Screening crystals with the wurtzite structure for a target band gap

To find a crystal among 14 crystals with the wurtzite structure whose band gap equals 2.286 eV within 0.100 eV, we calculated the band gap candidate by candidate using WC in Elk. Prior to these calculations, the crystal structures were relaxed with PBE. The table below gives the known mean atomic mass for every candidate.

| candidate | mean atomic mass (u) |
|---|---|
| AlN | 20.5 |
| AlSb | 74.4 |
| BeTe | 68.3 |
| GaSb | 95.7 |
| BeSe | 44.0 |
| TaN | 97.5 |
| GaP | 50.3 |
| SnC | 65.4 |
| InSb | 118.3 |
| InN | 64.4 |
| GaAs | 72.3 |
| GeC | 42.3 |
| AlP | 29.0 |
| GeSn | 95.7 |

The choice of candidates was guided by earlier results for crystals with the wurtzite structure, in which a higher mean atomic mass mostly goes together with a smaller band gap.

We began with InN, for which the calculation yields 0.000 eV. As the value lies below the target, the search continued with AlN, which has a lower mean atomic mass of 20.5 u and gives 3.953 eV. Going by a linear estimate through the last two results, the target lies at a mean atomic mass near 39.0 u. Among the remaining crystals, GeC is closest with 42.3 u, and it gives 2.235 eV. This candidate is accordingly the crystal in question, which brought the search to an end.